Calculations with PBE in ABINIT 10.8.3, made for one candidate at a time, are to find which of 14 crystals that contain arsenic has a band gap of 0.68 eV, within 0.07 eV. The table below lists the formation energy of each candidate, taken from calculations made earlier.

```
candidate,structure,formation energy (eV/atom)
Al2AsP,P3m1,-0.551
AlGaIn2AsP3,Pm,-0.330
LiAsO2,R-3m,-1.173
Ga2AsP,Cm,-0.384
Al2Ga3As3P2,R3m,-0.451
Ga5As4P,I-4,-0.365
MnPtAs,half-Heusler,-0.319
AlGa5As5P,P3m1,-0.368
Li2BiAsF12,P-1,-2.257
AlGaIn8As4P6,P1,-0.266
Ga4SbAs2P,Amm2,-0.278
In4AsP2N,R3m,-0.012
Al5As3P2,R3m,-0.540
Al4SbAs2P,Amm2,-0.400
```

Since earlier results for crystals that contain arsenic mostly pair a higher formation energy with a smaller band gap, the candidates are chosen accordingly. The calculation for the first candidate, MnPtAs, yields 0.00 eV. To raise the value, a crystal with a lower formation energy is needed. Al2AsP, with −0.551 eV/atom, gives 1.72 eV. A straight line through the last two results suggests a formation energy near −0.411 eV/atom. Al4SbAs2P, at −0.400 eV/atom, is the nearest remaining candidate and yields 0.68 eV. This crystal meets the target, and the search ends after three runs.